The biaxial strain in the (001) plane required for a chosen mean nearest-neighbour distance in IrMoGe2 (P2_1)

The mean nearest-neighbour distance of IrMoGe2 (P2_1) depends on the biaxial strain in the (001) plane. We seek the setting that gives 2.481 Å, within 0.001 Å, using calculations with MACE-MPA-0 in MACE 0.3.16. The search is restricted to the settings at which runs can be performed, namely -2.4, -1.6, -0.8 and 0 %.

A first calculation at −0.8 % gives a value of 2.484 Å.

We know from physics that stretching a crystal usually moves its atoms apart. With the present value too high, the appropriate next setting is −1.6 %, and the calculation there gives 2.481 Å. This lies within the tolerance of the target, and the search ends here after two runs.